This section determines, by r2SCAN calculations in VASP 6.6.1, the share of Cd replaced by Zn that brings the band gap of Cd4TeSe2S (Pmm2) to 1.355 eV with a tolerance of 0.030 eV. The set of permitted settings is limited to 0, 25, 50, 75 and 100 %, and any run must use one of these.

The first run, at 25 %, gives 0.859 eV.

Too low so far. A second run, needed to establish the direction, is made at 0 % and returns 0.825 eV.

The change was in the wrong direction. A run on the opposite side, at 50 %, gives 1.110 eV.

Fitting a straight line to the last two results puts the target at roughly 93 %. The closest setting that can be used is 100 %, and it gives 1.498 eV.

A straight line through the last two runs reaches the target at about 82 %. The nearest available setting is 75 %, which gives 1.360 eV.

This falls within tolerance, so the search is complete after five runs.

The table below gives each of the runs described above, in the order in which they were completed.

| share replaced (%) | band gap (eV) |
|---|---|
| 25 | 0.859 |
| 0 | 0.825 |
| 50 | 1.110 |
| 100 | 1.498 |
| 75 | 1.360 |